SiGeSn2 (Pmm2): share of Sn replaced by Pb required for a target lattice parameter b

Search over the share of Sn replaced by Pb for SiGeSn2 (Pmm2), target lattice parameter b 4.5182 Å, tolerance 0.0100 Å. Method PET-OMAD-S, program UPET 0.3.1. Runs can be set up at 0, 25, 50 and 100 %. Intermediate settings are not possible.

Run 1, at 50 %, gives 4.3552 Å. Below target. To find the direction, a second run at 0 %: 4.2762 Å.

That step went the wrong way. At 100 % the result is 4.5199 Å. That meets the target 4.5182 Å within tolerance. Search stopped after three runs. The interpolated setting for exactly 4.5182 Å is about 99.5 %.